## Search for the share of As replaced by P at which K5AuAs2 (P6_3/mmc) reaches a set formation energy

The question is at which share of As replaced by P the formation energy of K5AuAs2 (P6_3/mmc) reaches -0.422 eV/atom, within 0.002 eV/atom. I answer it with PBEsol calculations in VASP. The protocol allows runs at 0, 25, 50, 75 and 100 % and at no other settings.

The first run, at 25 %, gives -0.409 eV/atom.

The value is above the target, and one run does not show the direction. A second run at 0 % gives -0.421 eV/atom.

This is within the tolerance, so I stop here.